We look for a crystal among 13 crystals that contain vanadium with a maximum zone-centre phonon frequency without LO shift of 1011.27 cm⁻¹. A result within 30.00 cm⁻¹ counts. Each candidate is calculated on its own with PBE+D3(BJ) in the unnamed code. We already have the volume per atom for each candidate from earlier calculations. Here they are.

```
candidate,structure,volume per atom (Å³)
V2O5,Pmmn,12.93
V2Mo2O11,R-3m,14.09
VTe2,CdI2 type,23.48
VS2,CdI2 type,15.98
VSnS4,P-3m1,19.65
VPtS4,P2/m,17.39
VSnS4,P2/m,19.51
VSnSe4,P-3m1,22.38
V2Se3S,P-3m1,18.54
ScVCl8,P2,24.90
VSn2S6,P-3m1,20.62
VSeS,P-6m2,17.87
VSbC2,R3m,15.97
```

Among crystals that contain vanadium, a larger volume per atom mostly goes with a lower maximum zone-centre phonon frequency without LO shift. This is known from earlier results. It guided my choice.

Our first candidate is VSnSe4, with a calculated maximum zone-centre phonon frequency without LO shift of 262.68 cm⁻¹. That value is too low. We move to a smaller volume per atom and take V2O5, whose volume per atom is 12.93 Å³. The result is 1026.97 cm⁻¹. That matches the target of 1011.27 cm⁻¹ within the tolerance. The search ends with this crystal.